# Bi2TeO2 (I4/mmm): determination of the shear strain between [100] and [001] required for a specified mean nearest-neighbour distance

The task is to find the shear strain between [100] and [001] at which the mean nearest-neighbour distance of Bi2TeO2 (I4/mmm) reaches 2.5461 Å, to within 0.0030 Å. Calculations with r2SCAN-L in VASP are used to answer it. Runs are limited to 0, +1.5, +3 and +4.5 %, and no intermediate settings are available.

At +4.5 % the result is 2.5274 Å. Starting from an extreme setting produced a value that is too low, so every remaining candidate lies on the opposite side. Running +1.5 % next yields 2.5542 Å.

A straight line through the last two runs reaches the target at about +2.4 %. The nearest available setting is +3 %, which gives 2.5397 Å. The bracketing settings +1.5 % and +3 % are neighbours, and neither brings the result within tolerance of the target, which is 2.5461 Å. Of the two, +3 % is closer, at 2.5397 Å. A linear fit between them meets the target at approximately +2.3 %.

A complete record of the runs, in order of execution, is given in the table below.

| strain (%) | mean nearest-neighbour distance (Å) |
|---|---|
| 4.5 | 2.5274 |
| 1.5 | 2.5542 |
| 3 | 2.5397 |